# Search for the biaxial strain in the (0001) plane that gives La2HfPbO6 (R-3) the wanted mean nearest-neighbour distance

Here the question is at what biaxial strain in the (0001) plane the mean nearest-neighbour distance of La2HfPbO6 (R-3) comes to 2.2171 Å within 0.0020 Å, and it is answered by PET-MAD-S 1.6 calculations run in UPET 0.3.1. Runs are restricted to -1.5, 0, +1.5 and +3 %.

Starting at 0 %, the calculation yields 2.1855 Å. It is known that stretching a crystal usually moves its atoms apart. With the current value too low, +3 % is chosen next and yields 2.2174 Å. With this value inside the tolerance, the search is complete. Exactly 2.2171 Å would correspond to about +2.97 %, as interpolation between the runs shows.